Which of 16 crystals of space group P-4m2 has a longitudinal speed of sound of 7.24 km/s, within 0.20 km/s? I calculate the longitudinal speed of sound with PBE in VASP, one candidate at a time. The candidates and their known mean atomic mass are as follows.

| candidate | mean atomic mass (u) |
|---|---|
| Al4AsP3 | 34.47 |
| GaAlP2 | 39.66 |
| Zn2SO | 44.70 |
| Y2NiPtSb2 | 112.52 |
| InBN2 | 38.41 |
| InBP2 | 46.89 |
| GeSiC2 | 31.18 |
| TiSiC2 | 24.99 |
| B2AsN | 27.64 |
| Al2GaInSb4 | 90.69 |
| Ga2AsP | 61.34 |
| CdHgTeS | 118.16 |
| GaBP2 | 35.62 |
| Zn4TeSeS2 | 66.53 |
| Al3GaSb2P2 | 57.02 |
| AlGa3Sb4 | 90.40 |

In earlier results for crystals of space group P-4m2, the longitudinal speed of sound mostly went down when the mean atomic mass went up. This guides the search. First I calculate GeSiC2 and get 9.50 km/s. Too high, so I move to a higher mean atomic mass and pick Ga2AsP (61.34 u). The result is 5.31 km/s. A linear estimate from the last two results gives a mean atomic mass of roughly 47.45 u. The closest remaining candidate is InBP2 (46.89 u), which yields 6.21 km/s. Below the target. A crystal with a lower mean atomic mass comes next, Al4AsP3 with 34.47 u, giving 7.23 km/s. The result lies within the tolerance, so this crystal is the one sought.